## Search for the uniaxial strain along z at which ZnO (wurtzite) reaches a set pressure

Aim: the uniaxial strain along z that brings the pressure of ZnO (wurtzite) to 3.69 GPa, within 0.20 GPa. Method: PBEsol in the unnamed code. I can run the calculations only at the following settings: -3, -2.4, -1.8, -1.2 and −0.6 %.

At −0.6 %, the first calculation yields 0.88 GPa. The last run left the value too low. Given that stretching a crystal lowers the pressure in it, the next setting should be −1.2 %. With it I get 1.78 GPa. I estimate the target at about −2.47 % with a straight line through the previous two runs. Running at −2.4 %, the nearest setting, I obtain 3.63 GPa. The result lies within the tolerance. I end the search after three runs.